# Search for the pressure at which ZrGeO4 (I-4m2) reaches a given minimum direct gap

The search looks for the pressure that brings the minimum direct gap of ZrGeO4 (I-4m2) to 3.74 eV within 0.02 eV, using PBEsol calculations in VASP 6.6.1. Only the settings 0, 2, 4, 6 and 8 GPa are available for runs.

The search starts at 0 GPa with a result of 3.39 eV.
The first run used an end of the available range and gave a value below the target. Only settings on one side remain, so 2 GPa is run next. It gives 3.48 eV.
The linear estimate from the last two runs is about 7.8 GPa. The next run uses the nearest available setting, 8 GPa, and gives 3.73 eV.
This is within the tolerance, so the search ends.